For InSb (wurtzite) I looked for the biaxial strain in the (0001) plane that gives a maximum zone-centre phonon frequency without LO shift of 161.8 cm⁻¹, accepting a deviation of up to 0.7 cm⁻¹. The calculations were done with PBE in VASP 6.6.1. The settings open to me are -1.6, -0.8, 0, +0.8 and +1.6 %. Nothing in between can be run.

Starting point: -0.8 %, with a result of 168.8 cm⁻¹.

The result lies above the target. To see which way the value moves, I made a second run at -1.6 %. It comes out at 172.2 cm⁻¹.

A straight line through the last two runs reaches the target at about +0.85 %. The nearest available setting is +0.8 %, which gives 162.1 cm⁻¹.

The result is within tolerance of the target, so no further runs are needed. Total: three runs.

Below is a summary of each run mentioned so far, kept in the order they were made.

```
strain (%)	max. phonon at Γ, no LO shift (cm⁻¹)
-0.8	168.8
-1.6	172.2
0.8	162.1
```